For V2MoO8 (single layer), we look for the strain along a shortest lattice vector under uniaxial stress that gives a film height of 4.55 Å within 0.01 Å. The film height is calculated with MACE-MPA-0, using MACE. The available settings are -0.5, 0, +0.5 and +1 %. Values between them cannot be run.

Run 1 is at 0 % and gives 4.58 Å. The value is above the target. With only one run we cannot tell which way to move, so we try -0.5 %. The result is 4.55 Å. No further runs are needed, because this value is within the tolerance. In total, the search took two runs.